We have 16 crystals that contain iridium, and we want to find one with a density of states near the Fermi level of 0.831 states/eV per atom, within 0.030 states/eV per atom. The density of states near the Fermi level is calculated with optB86b-vdW in VASP 6.6.1, one candidate at a time. The following table gives one value per candidate: its mean nearest-neighbour distance, as found in earlier calculations.

| candidate | mean nearest-neighbour distance (Å) |
|---|---|
| SrIr2 (cubic Laves) | 2.8800 |
| CuAgIrRu (P3m1) | 2.6489 |
| Ir4SiGe (R-3m) | 2.4430 |
| CuIr (P4/mmm) | 2.6523 |
| Ir2P (antifluorite) | 2.4155 |
| Ni3IrSi4 (Pm) | 2.3151 |
| CaIr2 (cubic Laves) | 2.8183 |
| NbIr (P4/mmm) | 2.8004 |
| AlIr7 (Fm-3m) | 2.7228 |
| Pt3IrSi4 (Pm) | 2.4220 |
| Li2GaIr (F-43m) | 2.5840 |
| YIr2 (cubic Laves) | 2.8200 |
| Pd3IrSi4 (Pm) | 2.4246 |
| Li2InIr (F-43m) | 2.7209 |
| TiIr7 (Fm-3m) | 2.7288 |
| V5Ir (Cmmm) | 2.5400 |

Among crystals that contain iridium, a larger mean nearest-neighbour distance mostly goes together with a higher density of states near the Fermi level, as earlier results show. This gives us a useful hint for choosing the next candidate.

To begin, we calculate TiIr7 and obtain a density of states near the Fermi level of 0.644 states/eV per atom.

Too low, so next comes CaIr2 with a larger mean nearest-neighbour distance of 2.8183 Å, giving 0.977 states/eV per atom.

From a straight line through the two most recent results, we aim for a mean nearest-neighbour distance of about 2.7791 Å. The nearest candidate left is NbIr, at 2.8004 Å, and the calculation gives 0.818 states/eV per atom.

The calculation for NbIr gives 0.818 states/eV per atom, which is close enough to 0.831 states/eV per atom. We are done after three runs.